The question is which thickness of a film with (010) faces gives Cd4Te3Se (Cm) an ionisation energy of 5.794 eV, within 0.007 eV. It was answered by calculations with r2SCAN+D3(BJ) in GPAW. The crystal structures were relaxed beforehand with PBE, a different method from the one used for the values here. Bear in mind that we can only look at 4.6, 6.9, 9.2 and 11.5 Å, since those are the settings for which runs can be done here.

The search begins at 9.2 Å, which gives 5.774 eV. The value is below the target. With only one point the direction is not yet known, so we tried 4.6 Å next and got 5.894 eV. The results at 4.6 Å and 9.2 Å fall on either side of the target. A run at 6.9 Å, in between, gives 5.792 eV. That meets the target within the tolerance, which ends the search after three runs.